Adjusting the density of B5As2P3 (R3m) by varying the biaxial strain in the (0001) plane

At which biaxial strain in the (0001) plane does the density of B5As2P3 (R3m) reach 3.937 g/cm³, within 0.010 g/cm³? This is answered by calculations with LDA in CP2K 2026.2. Within this protocol, a run can be made at each of 0, +1, +2 and +3 %, and at no setting outside this list.

Run 1 is made at +3 %. It gives 3.871 g/cm³. Because stretching a crystal usually lowers its density, a result that is too low tells us which side to search next. The protocol takes +2 % and obtains 3.940 g/cm³. With this the target of 3.937 g/cm³ is met within the tolerance, and the search is complete.